The volume per atom of Cs2SiF6 (Fm-3m) is to be brought to 19.1 Å³ (tolerance 0.5 Å³) by varying the share of F replaced by Cl. Each run uses PBEsol in GPAW. The calculations can be done at 0, 33.3, 50, 83.3 and 100 % and at no other settings.

The first calculation, at 83.3 %, yields 28.2 Å³.

Too high. One run does not show which way to go, so a second run at 50 %: 25.7 Å³.

Still short of the target. Next run further on, at 33.3 %: 22.5 Å³.

A linear estimate gives about 16 %. Run at 0 %, nearest possible: 19.2 Å³.

The target was 19.1 Å³, and this result is within tolerance. Done.